At which share of Zr replaced by Ta does Zr6NiGe2 (P-62m) reach a lattice parameter a of 7.47 Å, within 0.02 Å? Runs with PBEsol in VASP answer this. The available settings are 0, 33.3, 50, 83.3 and 100 %, and no others can be run.

The first calculation, at 33.3 %, returns 7.34 Å. Too low, and the direction is not yet known. Second run at 50 %: 7.28 Å.

The result moved away from the target, so 0 %, on the other side, is next: 7.47 Å. This is within tolerance of the target, so the search ends.